Among 9 crystals of four elements, we looked for a band gap of 2.420 eV to within 0.100 eV, calculating one candidate at a time with PBE in Quantum ESPRESSO 7.5. All calculations started from structures that had been relaxed with PBEsol. Each candidate's mean atomic mass was available before the search:

| candidate | structure | mean atomic mass (u) |
|---|---|---|
| TaBiSb2O10 | Amm2 | 56.7 |
| HfNbCN | R3m | 74.4 |
| Sr3Ti2SnO9 | Cmmm | 41.4 |
| La2AlGaO6 | P4/mmm | 47.1 |
| B3BiSbAs | P3m1 | 73.0 |
| Al2GaInO6 | P-3m1 | 33.5 |
| Ga5Sb3AsP | R3m | 82.0 |
| Al2In4Sb3As3 | P3m1 | 91.9 |
| La2CdSiO6 | P4/mmm | 51.4 |

We used a trend from earlier results for crystals of four elements: those with a higher mean atomic mass mostly have a smaller band gap.

1. The first candidate was Al2In4Sb3As3, and its band gap came out as 0.000 eV.
2. Too low. The next candidate, TaBiSb2O10, had a lower mean atomic mass of 56.7 u and came out at 0.928 eV.
3. Since the result was too low, we chose Al2GaInO6, with a lower mean atomic mass (33.5 u). Its result was 2.737 eV.
4. Following a straight line through the last two points, we aimed for a mean atomic mass of about 37.6 u. The nearest remaining crystal, Sr3Ti2SnO9 at 41.4 u, gave 2.487 eV.

So this was the crystal in question, found after four runs.